Finding a crystal with a chosen band gap among crystals of space group Cm that contain sulfur

Which of 10 crystals of space group Cm that contain sulfur has a band gap of 1.87 eV, within 0.06 eV? We calculate the band gap with PBE in GPAW 26.7.0, one candidate after another. For the structures, we rely on a prior relaxation with PBEsol. We start from the known mean atomic mass of the candidates, listed below.

```
candidate       mean atomic mass (u)
Sn2TeS                         99.27
PtWTe2S2                      116.37
Sc2Sb2Te3S3                    81.24
Cd6Te2Se3S                     99.89
CdHgS2                         94.28
Cd4Se3S                        89.83
Mg5HgTe2Se3S                   70.52
Sn4TeSe2S5                     76.72
Mg3Zn6Cd3Se8S4                 65.10
Mg8TeSeS6                      37.09
```

Earlier results for crystals of space group Cm that contain sulfur show that those with a higher mean atomic mass mostly have a smaller band gap. This guides the choice of candidates.

The first candidate is CdHgS2, and its band gap comes out as 0.34 eV. To bring the result up, we take a crystal with a lower mean atomic mass, namely Mg8TeSeS6 at 37.09 u. Its result is 1.90 eV. This crystal is the one the search looks for, so it ends here.